Which share of I replaced by H gives NaI (rock salt) an effective hole mass of 0.80 mₑ? The tolerance is 0.03 mₑ. Runs with PBE in Quantum ESPRESSO 7.5 settle this. The permitted settings are 0, 50, 75 and 100 %. Runs at other settings are not possible.

At 50 % the result is 1.32 mₑ. The result is too high. A second point is needed to find the direction. At 75 % the value is 1.39 mₑ.

The search went the wrong way. Going to the other side, at 0 %, gives 0.81 mₑ. This is close enough to the target. No further runs are needed.